At what biaxial strain in the (0001) plane does MgZn3Cd3Se7 (R3m) attain a density of 4.75 g/cm³, to within 0.01 g/cm³? Calculations with PET-OMat-S in UPET 0.3.1 are used to answer this. Within this study, a crystal can be evaluated at 0, +1.5, +3 and +4.5 % only.

At 0 %, the initial calculation yields 4.93 g/cm³. So far the value is too high. It is known that stretching a crystal usually lowers its density. The search therefore moves to +1.5 %, and the result is 4.83 g/cm³. A linear estimate from the last two runs places the target near +2.7 %. The closest setting available is +3 %, which yields 4.74 g/cm³. The target of 4.75 g/cm³ is thereby met within the tolerance, and the search stops here.